Goal: a volume per atom of 31.34 Å³ for Li3TlTe3 (Pm-3m), within 0.02 Å³, by adjusting the biaxial strain in the (111) plane. All runs use PBE in CP2K. Runs are possible at -0.5, 0, +0.5 and +1 %, and at no settings outside this list.

The run at +0.5 % comes first and gives 31.46 Å³. At this point the result was too high. It is known that stretching a crystal usually gives it more volume, so the next run used -0.5 % and gave 31.20 Å³. Drawing a straight line through the last two points, I expect the target at about +0.04 %. The run at 0 %, the nearest setting, gives 31.33 Å³. The value is within the tolerance, which completes the search in three runs.